It is to be determined at which biaxial strain in the (100) plane the volume per atom of Zn3P2 (P4_2/nmc) is 17.70 Å³, with a tolerance of 0.05 Å³. PBEsol calculations in VASP 6.6.1 are used for this. The choice of setting is confined to -2, -1, 0, +1 and +2 %, as runs cannot be performed anywhere else.

A first run was made at 0 %, giving 17.91 Å³. Because stretching a crystal usually gives it more volume, a value that is too high indicates on which side the next setting should lie. The run is therefore made with -1 %. It gives 17.67 Å³.

The value is accepted, since it falls within the tolerance of the target. The search ends after two runs. By interpolation between the runs, a value of exactly 17.70 Å³ is expected at about -0.88 %.